**The minimum direct gap of crystals of space group R-3 and the search for a target value**

Which of 11 crystals of space group R-3 has a minimum direct gap of 2.24 eV, within 0.10 eV? The minimum direct gap is calculated with r2SCAN in the unnamed plane-wave code, one candidate at a time. Known formation energies of the candidates, from earlier calculations:

\begin{tabular}{lr}
\hline
candidate & formation energy (eV/atom) \\
\hline
ZrZnO3 & -2.78 \\
ScInO3 & -2.82 \\
ZnSiO3 & -2.37 \\
Ba2LaSbO6 & -2.86 \\
TeSO6 & -0.62 \\
ZnSnO3 & -1.72 \\
ZnGeO3 & -1.76 \\
TaNbAg2O6 & -2.15 \\
Y2CdSiO6 & -3.00 \\
MgZrO3 & -3.37 \\
ZrZnF6 & -3.49 \\
\hline
\end{tabular}

Among crystals of space group R-3, a higher formation energy has mostly gone with a smaller minimum direct gap in earlier results, and the choice follows this.

Start with ZrZnO3: 4.52 eV. Above the target, so a higher formation energy is needed: ZnGeO3, at -1.76 eV/atom, gives 3.36 eV. A straight line through the last two results puts the target at a formation energy of about -0.78 eV/atom. Nearest among those left is TeSO6 (-0.62 eV/atom), which gives 2.06 eV. Below the target, so a lower formation energy is needed: ZnSnO3, at -1.72 eV/atom, gives 2.27 eV. So this crystal is the one sought.